## A target electronic permittivity for ZnSe (zinc blende) and the share of Zn replaced by Be that yields it

Which share of Zn replaced by Be gives ZnSe (zinc blende) an electronic permittivity of 7.0? A result within 0.1 counts as a hit. Runs are made with PBEsol in the unnamed code. The runs are limited to 25, 50, 75 and 100 %.

At 75 %, the first run gives 6.4. The value is too low. To find the direction, we try 100 %. This gives 6.1.

A linear estimate from the last two runs points to about 25 %. We take the nearest setting, 25 %. The result is 7.0. The tolerance is met. The search took three runs in total.